We are looking for a band gap of 6.6 eV, within 0.3 eV, among 15 crystals of four elements. The band gap is calculated for one crystal at a time, with HSE06 in VASP. Before these calculations, the crystal structures had been relaxed with r2SCAN. For every candidate the mean atomic mass is already known. Here it is:

```
candidate   structure  mean atomic mass (u)
Sr2ScTaO6      P4/mmm                  49.7
ScGaCu2O4        Imm2                  38.2
GaCuSiSe4         I-4                  68.2
Cd5TeSeS3         R3m                  86.5
Sc2GaInN4          Cm                  41.3
CuGeSN         P6_3mc                  45.6
NaH3SO5            Cc                  13.8
In6Sb2AsP3       P3m1                  91.7
Al2CuAgS4       I-42m                  44.2
InAg2BSe4         I-4                  82.2
LuAl2BiO6      P4/mmm                  53.4
Sc2AlInN4        P3m1                  36.0
NaLaZr2O6       Fm-3m                  44.0
ScAl2GaO6          R3                  26.5
B5Sb2AsP2         R3m                  43.4
```

Earlier results for crystals of four elements show that those with a higher mean atomic mass mostly have a smaller band gap. We use this to guide the choice.

Our first calculation is for NaLaZr2O6, and it gives a band gap of 4.4 eV.

Since the result is too low, ScAl2GaO6 comes next. Its mean atomic mass of 26.5 u is lower. The calculation gives 6.5 eV.

This crystal fits the target, and the search is done.